Calculations with rigid-ion Morse in LAMMPS are used to find the biaxial strain in the (001) plane at which the mean nearest-neighbour distance of SiGeSn2O8 (Pmmm) comes to 1.912 Å, allowing a deviation of 0.001 Å. Calculations can be performed only at the following settings: -1, 0, +1 and +2 %.

Starting at 0 %, one obtains 1.902 Å.

At this stage the result is too low. It is known that stretching a crystal usually moves its atoms apart, and the search therefore moves to +1 %, where the value is 1.912 Å. This value lies within the tolerance, so no further runs are needed.